# Search over share of Ba replaced by Sr for a specified formation energy of Ba6GaBiO2 (P4/mmm)

The aim is to find the share of Ba replaced by Sr that brings the formation energy of Ba6GaBiO2 (P4/mmm) to -1.5669 eV/atom, within a tolerance of 0.0030 eV/atom. The calculations are carried out with r2SCAN in the unnamed code. Calculations could be carried out only at the following settings: 0, 16.7, 50, 83.3 and 100 %.

The series began at 16.7 %, with a result of -1.5340 eV/atom. The value exceeds the target, and one run alone does not indicate the direction. A second run at 0 % gave -1.5333 eV/atom. The result moved away from the target, so the setting was changed in the opposite direction, to 83.3 %. It gave -1.5665 eV/atom. The target is reached at 83.3 %, with -1.5665 eV/atom, after three runs.